# The pressure required for a target mean nearest-neighbour distance in GeBi2Te2S2 (I-4m2)

At which pressure does GeBi2Te2S2 (I-4m2) attain a mean nearest-neighbour distance of 2.79 Å, to within 0.01 Å? This was determined from r2SCAN calculations performed with the unnamed code. Calculations are available only at the following settings: 0, 2, 4, 6 and 8 GPa.

The first setting, 0 GPa, gives a value of 2.89 Å. It is known that pressure usually brings the atoms closer together. As the value so far was too high, the search moved to 2 GPa, where the result was 2.85 Å.

Continuing in the same direction, the calculation at 4 GPa gives 2.83 Å. The straight line through the last two points meets the target at roughly 8.0 GPa. We therefore ran 8 GPa, the nearest available setting, and obtained 2.79 Å. With the target of 2.79 Å reproduced within the tolerance, the search is complete.